**Screening crystals that contain scandium for a given elastic constant C13**

Among 11 crystals that contain scandium, a crystal with an elastic constant C13 of 93 GPa is sought, with a tolerance of 3 GPa. Each candidate is calculated in turn, using PET-OMAD-S in UPET 0.3.1. Earlier calculations give the mean nearest-neighbour distance of every candidate. These values are collected in the table below.

```
candidate            mean nearest-neighbour distance (Å)
Sc2Ir (I4/mcm)                                    2.7507
Cs2ScCuBr6 (P4/mmm)                               2.7997
Cs2ScTlCl6 (P4/mmm)                               2.7904
NaScO2 (R-3m)                                     2.1991
NaSc2HgTe4 (P4/mmm)                               2.9769
Lu2Sc2Si3 (P-6m2)                                 2.6138
ScSe (NiAs type)                                  2.7140
ScZr2C3 (I4/mmm)                                  2.3169
Sc2AlGaN4 (P4/mmm)                                2.1369
CaSc2Ge2 (P4mm)                                   2.6818
Sc2ZnGa (P4/mmm)                                  2.8599
```

The choice of candidates rests on earlier results for crystals that contain scandium. In these, the elastic constant C13 is mostly lower where the mean nearest-neighbour distance is larger.

The search starts with Cs2ScCuBr6, which gives 12 GPa. Being below the target, this calls for a candidate with a smaller mean nearest-neighbour distance. Sc2AlGaN4, at 2.1369 Å, gives 133 GPa. Line through the last two results: mean nearest-neighbour distance ≈ 2.3560 Å. Nearest candidate left is ScZr2C3 at 2.3169 Å. It gives 94 GPa. The result meets the target of 93 GPa within the tolerance. This crystal is the one sought, and the search ends after three runs.